Goal: among 9 crystals of space group Cm, one with a maximum zone-centre phonon frequency without LO shift of 584.89 cm⁻¹, within 20.00 cm⁻¹. The maximum zone-centre phonon frequency without LO shift is calculated per candidate with r2SCAN in the unnamed code.

Earlier calculations give the volume per atom for every candidate. These values are collected in the following table.

```
candidate	volume per atom (Å³)
AlInBAs3	21.06
Ga4SbP3	22.19
Al4SbP3	22.51
YScO3	13.56
Zn2CdTe2O	23.32
ZnGaCuSe3	22.15
In2SiGeO7	12.45
HfTi2Pb3O9	13.27
ScZnCuSe3	23.77
```

For crystals of space group Cm, earlier results link a larger volume per atom to a lower maximum zone-centre phonon frequency without LO shift in most cases. The choice of candidates follows this rule. We start with ZnGaCuSe3 and obtain a maximum zone-centre phonon frequency without LO shift of 262.94 cm⁻¹. The value is too low. YScO3, with a smaller volume per atom of 13.56 Å³, comes next and gives 666.69 cm⁻¹. This is too high, so the next candidate has a larger volume per atom: AlInBAs3, with 21.06 Å³. It gives 595.58 cm⁻¹. The search ends with this crystal, which meets the target after three runs.